Among 14 crystals that contain indium, we seek one whose band gap equals 2.47 eV within 0.10 eV. The band gap is computed with HSE06 in VASP, for a single candidate per run. Structural relaxation was done beforehand, with r2SCAN. The following table gives the known mean atomic mass of the candidates.

| candidate | structure | mean atomic mass (u) |
|---|---|---|
| GaIn3As4 | P-43m | 89.2 |
| LiInS2 | R-3m | 46.5 |
| ZnInSbTe | R3m | 107.4 |
| In4TeS3 | Pm | 85.4 |
| Ga2InSb3 | P3m1 | 103.3 |
| Ga2In5As7 | R3m | 88.4 |
| AlIn7As8 | Pmm2 | 89.4 |
| GaIn2Sb2As | P3m1 | 103.0 |
| Sc3Ga2InN6 | C2/m | 39.4 |
| InB2PN2 | P3m1 | 32.6 |
| Na3InF6 | P2_1/c | 29.8 |
| AlGa10InSb8As4 | P1 | 88.0 |
| Sc3Al2InN6 | Amm2 | 32.3 |
| Al2InAsP2 | P3m1 | 50.9 |

Previous results for crystals that contain indium suggest a rule we can use here: a higher mean atomic mass mostly comes with a smaller band gap. We pick candidates accordingly.

We start with InB2PN2 and obtain a band gap of 1.26 eV.

Too low. The next candidate should have a lower mean atomic mass, so we take Na3InF6, whose mean atomic mass is 29.8 u. Result: 7.54 eV.

The result is above the target. We therefore choose a candidate with a higher mean atomic mass, namely Sc3Al2InN6 (32.3 u), and obtain 2.46 eV.

This value matches the target of 2.47 eV, so the crystal is the one sought, and we stop here.